Task: find the biaxial strain in the (0001) plane that brings the in-plane stress of BN (P6_3/mmc) to 12.3 GPa (tolerance 3.0 GPa). Method: LDA, program: ABINIT. The set of settings for which results can be obtained is limited to -2.4, -1.2, +1.2 and +2.4 %.

The first run, at +2.4 %, gives 24.1 GPa.

With the value too high, the next setting is chosen on the side indicated by physics: more stretching needs more tensile stress. This gives +1.2 %, with the result 12.8 GPa. The tolerance is met, so no further run is needed.